The task is to find, among 11 crystals of space group R3m, one whose minimum direct gap is 0.38 eV within 0.05 eV. Candidates are calculated one by one with rev-vdW-DF2, using Quantum ESPRESSO 7.5.

Each candidate's mean atomic mass is known beforehand and appears in the table below.

| candidate | mean atomic mass (u) |
|---|---|
| MgSn7O8 | 61.45 |
| SiPbSbP | 97.00 |
| Ga2PBr | 62.58 |
| NaBiHN | 61.75 |
| Ge3SnSe3S | 75.70 |
| ScSbTe2Se | 100.18 |
| Ga2PI | 74.33 |
| Ga2PF | 47.35 |
| Ga2PCl | 51.47 |
| ScInAsCl | 67.54 |
| SiPbP2 | 74.31 |

In the search that follows, one guide is the trend seen earlier for crystals of space group R3m: where the mean atomic mass is higher, the minimum direct gap is mostly smaller. A first calculation, for Ga2PF, yields a minimum direct gap of 0.82 eV. The result lies above the target. The next candidate therefore has a higher mean atomic mass, namely MgSn7O8 at 61.45 u, and gives 1.06 eV. Here the rule of thumb fails, as the value for MgSn7O8 has moved away from the target. Other factors besides the mean atomic mass must play a part, and further candidates are needed. Being too high, the value points to a higher mean atomic mass. Accordingly, Ge3SnSe3S (75.70 u) is calculated next, giving 0.36 eV. This crystal is the one sought, and the search ends after three runs.